### Finding the pressure that gives Cu2SiP2 (Pmmm) a chosen density

The task is to find the pressure at which Cu2SiP2 (Pmmm) has a density of 5.676 g/cm³, within 0.050 g/cm³. The calculations use r2SCAN in the unnamed plane-wave code. The available settings are limited to 0, 5, 10 and 20 GPa.

At 10 GPa, the first calculation gives 5.184 g/cm³.
So far the value is too low. It is known that pressure raises the density. This points to 20 GPa as the next setting. The result is 5.684 g/cm³.
This lies within the tolerance. The search ends after two runs.
Interpolation between the runs puts exactly 5.676 g/cm³ at about 19.84 GPa.